## Determination of the thickness of a film with (11-20) faces at which MgCdTe2 (P3m1) attains a target mean nearest-neighbour distance

It was to be determined at which thickness of a film with (11-20) faces the mean nearest-neighbour distance of MgCdTe2 (P3m1) comes to 2.771 Å within 0.001 Å. Calculations were performed with the unnamed plane-wave code at the r2SCAN level. No runs can be carried out except at 4.6, 6.9, 9.1 and 11.4 Å.

Initially, 6.9 Å was used, and 2.759 Å was obtained. The first value lies below the target. To establish which way to proceed, a second run was carried out at 11.4 Å. The result was 2.771 Å. This lies within the tolerance, and the search is ended.